### Finding the pressure at which SmO (rock salt) reaches a given density

The question was which pressure gave SmO (rock salt) a density of 8.241 g/cm³, within 0.040 g/cm³. It was answered with calculations using LAK in VASP. Runs were possible only at the following settings: 0, 3, 6 and 12 GPa.

The first run, at 6 GPa, gave 8.691 g/cm³.

At this point the result was too high. It is known that pressure raises the density. The search therefore moved to 0 GPa, which gave 8.248 g/cm³.

With the result within the tolerance around the target of 8.241 g/cm³, the search was complete after two runs.